At which biaxial strain in the (010) plane does the minimum direct gap of Al2InN3 (Cm) reach 1.620 eV, within 0.020 eV? This is answered with MS2 calculations in VASP. All calculations start from structures relaxed with PBEsol. The accessible settings are limited to 0, +1, +2 and +3 %, and no intermediate values can be run.

A first run at 0 % yields 1.773 eV. With the first run at the end of the available range and its result too high, all remaining candidates lie on one side. +2 % is tried next and gives 1.484 eV. A straight line through the last two runs reaches the target at about +1.1 %. The nearest available setting is +1 %, which gives 1.631 eV. That result lies within the tolerance, so the search stops here after three runs.

Listed in the following table are all runs, in the order they were made.

```
strain (%)  minimum direct gap (eV)
0                             1.773
2                             1.484
1                             1.631
```